Which of the crystals that contain yttrium has the wanted shear modulus

Which of 11 crystals that contain yttrium has a shear modulus of 99 GPa, within 4 GPa? The shear modulus is calculated for one candidate at a time. The calculations use PET-OMAD-S in UPET 0.3.1.

Earlier calculations give the formation energy of each candidate. The table lists them.

| candidate | structure | formation energy (eV/atom) |
|---|---|---|
| Y6AlInN8 | P-42m | -1.289 |
| Y2Sc3Al3InN9 | P31m | -1.441 |
| Y3Ga2InN6 | P3m1 | -0.894 |
| YScN2 | I4_1/amd | -1.928 |
| Y6InPbC2 | P4/mmm | -0.636 |
| Y3InAg2 | P-3m1 | -0.418 |
| Y3Mg2Sn | P-3m1 | -0.378 |
| YScAlN3 | Cm | -1.624 |
| Y2GaN3 | Cm | -1.192 |
| Y2ScInN4 | Cm | -1.388 |
| YScN2 | Pmmn | -1.938 |

Earlier results cover crystals that contain yttrium. In them, the shear modulus is mostly lower where the formation energy is higher. This helps decide which candidate to try. The first calculation is for Y3Ga2InN6. It gives a shear modulus of 38 GPa. Too low. The next candidate needs a lower formation energy. That is YScAlN3, at -1.624 eV/atom. Its result is 115 GPa. The last two results define a straight line. That line meets the target at a formation energy near -1.472 eV/atom. So Y2Sc3Al3InN9 is next, at -1.441 eV/atom. It yields 126 GPa. This step went the wrong way. Y2Sc3Al3InN9 was chosen for its formation energy, but the result moved away. The formation energy alone does not decide. The search continues. A higher formation energy should bring the value down. So we try Y2GaN3, at -1.192 eV/atom. The result is 39 GPa. A straight line through the last two results puts the target at a formation energy of about -1.364 eV/atom. Among the crystals left, Y2ScInN4 comes nearest, at -1.388 eV/atom. It gives 98 GPa. This crystal meets the target of 99 GPa. The search is complete.